Among 14 crystals that contain zirconium, we want one with a density of 5.49 g/cm³, accepting a deviation of up to 0.10 g/cm³. The candidates are run one by one with r2SCAN in VASP 6.6.1.

For each candidate we already know the mean atomic mass, as shown below.

\begin{tabular}{lrr}
\hline
candidate & structure & mean atomic mass (u) \\
\hline
ZrVCN & R3m & 42.05 \\
Zr5CN4 & C2/m & 52.42 \\
ZrTaWSi6 & P2 & 69.39 \\
ZrGe5Pb4 & I-4 & 128.32 \\
ZrHfCN & R3m & 73.93 \\
ZrGa3 & I4/mmm & 75.10 \\
Zr4Ag4Si5Ge3 & I-42m & 72.17 \\
BaZrFe2O6 & P4/mmm & 43.62 \\
Zr2SN2 & P6\_3/mmc & 48.50 \\
Ba2ZrNbO6 & P4/mmm & 55.48 \\
ZrSi2GeO8 & Cm & 29.00 \\
ZrTiAl6 & I4mm & 37.62 \\
Zr3SnPb2O9 & P-3m1 & 63.38 \\
ZrRu6Si6 & P6/mmm & 66.63 \\
\hline
\end{tabular}

A useful guide comes from earlier results for crystals that contain zirconium: where the mean atomic mass is higher, the density is mostly higher as well.

A first run for Zr4Ag4Si5Ge3 yields 6.88 g/cm³. The target lies lower, so we went to a crystal with a lower mean atomic mass: Zr2SN2, at 48.50 u, which gives 5.52 g/cm³. That matches the target of 5.49 g/cm³ within the tolerance, and the search ends after two runs.